For Ni3Ge (Cu3Au type), we look for the strain along [111] under uniaxial stress that brings the density to 9.40 g/cm³, to within 0.01 g/cm³, using HSE06 calculations in the unnamed code. Runs can be done only at -0.8, 0, +0.8 and +1.6 %, and at no other settings.

We start at +0.8 %, which gives 9.36 g/cm³.

The current value is too low. It is known that stretching a crystal usually lowers its density, so 0 % is the sensible next setting. It gives 9.40 g/cm³.

That falls within tolerance, which finishes the search in two runs.